### Searching over strain along [100] under uniaxial stress for a target density in Ni3PtGe4 (Pmc2_1)

Here we search for one setting. What strain along [100] under uniaxial stress brings the density of Ni3PtGe4 (Pmc2_1) to 9.707 g/cm³? We accept any result within 0.005 g/cm³. The runs use SIESTA with WC. Runs are possible at 0, +1.5, +3 and +4.5 %, and at no other setting.

We start at +4.5 %. The result is 9.642 g/cm³. Physics tells us that stretching a crystal usually lowers its density. The value is too low, so we step to +3 %. The result is 9.673 g/cm³. Draw a straight line through the last two runs. It reaches the target at about +1.4 %. The nearest available setting is +1.5 %. It gives 9.707 g/cm³. That is within the tolerance, so the search ends.